### FeRh (CsCl type): finding the biaxial strain in the (001) plane that gives a chosen Fermi velocity

We seek the biaxial strain in the (001) plane at which the Fermi velocity of FeRh (CsCl type) comes to 3.33 ×10⁵ m/s, within 0.03 ×10⁵ m/s. Each run is a calculation with r2SCAN in VASP. Runs are possible at -4.5, -3, -1.5 and 0 % and at no other setting.

The first run, at 0 %, gives 3.24 ×10⁵ m/s. The opening run sat at one end of the range of settings. Its value is too low. This leaves only the settings on one side. The search continues with -1.5 %, which yields 3.34 ×10⁵ m/s. This lies within the tolerance. The search ends here. An interpolation between the runs places the exact value of 3.33 ×10⁵ m/s near -1.35 %.